Identifying a crystal of suitable minimum direct gap among films with (11-20) faces that contain selenium

The search covers 11 films with (11-20) faces that contain selenium and seeks a minimum direct gap of 1.504 eV, within 0.080 eV. The minimum direct gap of each candidate is calculated separately with r2SCAN in VASP 6.6.1.

Earlier calculations give the mean nearest-neighbour distance of each candidate, listed in the following table.

| candidate | crystal structure | film | mean nearest-neighbour distance (Å) |
|---|---|---|---|
| ZnCdTeSe(11-20) | R3m | 6.4 Å | 2.509 |
| CdPbSeS(11-20) | P3m1 | 4.1 Å | 2.700 |
| MgCdSeS(11-20) | P3m1 | 6.3 Å | 2.454 |
| MgHgTeSe(11-20) | R3m | 4.4 Å | 2.595 |
| Cd2TeSe(11-20) | P3m1 | 4.5 Å | 2.633 |
| Sn2Pb3Se4S(11-20) | R3m | 8.5 Å | 2.768 |
| MgPbSeS(11-20) | P-6m2 | 5.9 Å | 2.630 |
| SnPb4Se3S2(11-20) | R-3m | 6.4 Å | 2.742 |
| Mg3HgSe2S2(11-20) | P3m1 | 6.2 Å | 2.454 |
| MgBeSe2(11-20) | P3m1 | 9.7 Å | 2.287 |
| In4CdP4Se(11-20) | R3m | 8.4 Å | 2.524 |

Within films with (11-20) faces that contain selenium, earlier results link a larger mean nearest-neighbour distance to a smaller value of minimum direct gap in most cases. The candidates are chosen accordingly.

The calculation for MgBeSe2(11-20), taken first, yields 3.611 eV. Because the result is too high, MgPbSeS(11-20) is calculated next. Its mean nearest-neighbour distance of 2.630 Å is larger, and it yields 0.891 eV. A straight line through the last two results places the target at a mean nearest-neighbour distance of about 2.553 Å. Of the remaining candidates, In4CdP4Se(11-20) comes closest with 2.524 Å, and it gives 1.545 eV. This crystal matches the target 1.504 eV, so the search stops here after three runs.